The effective hole mass of crystals that contain phosphorus: a search for a wanted value

Which of these 9 crystals that contain phosphorus has an effective hole mass of 0.294 mₑ, within 0.070 mₑ? To find out, we calculate the effective hole mass candidate by candidate, with PBEsol in CP2K. Before these calculations, the structures were relaxed with a different method, r2SCAN. Before starting, it helps to recall the minimum direct gap of the candidates, known from earlier calculations:

\begin{tabular}{lrr}
\hline
candidate & structure & minimum direct gap (eV) \\
\hline
Ba3BPO7 & P6\_3mc & 3.4 \\
Al5B2P7 & R3m & 1.2 \\
Al2In3As3P2 & R3m & 0.6 \\
AlGa2In3P6 & Pm & 1.0 \\
SiP12O20 & I23 & 3.4 \\
AlGaIn3P5 & R3m & 0.7 \\
AlGa3As3P & Amm2 & 0.8 \\
B2PN & P-4m2 & 1.2 \\
Ba3AlPO7 & P6\_3mc & 3.3 \\
\hline
\end{tabular}

To choose among the candidates, we use a trend seen in earlier results for crystals that contain phosphorus: those with a larger minimum direct gap mostly show a larger effective hole mass.

1. The calculation for Ba3BPO7 comes first and gives 1.778 mₑ.
2. That lies above the target, so we look for a smaller minimum direct gap. The choice is AlGa2In3P6, whose minimum direct gap is 1.0 eV, and the result is 0.197 mₑ.
3. This is too low, so we turn to a crystal with a larger minimum direct gap: Al5B2P7, whose minimum direct gap is 1.2 eV. It gives 0.337 mₑ.

Al5B2P7 meets the target with 0.337 mₑ, against 0.294 mₑ, after three runs.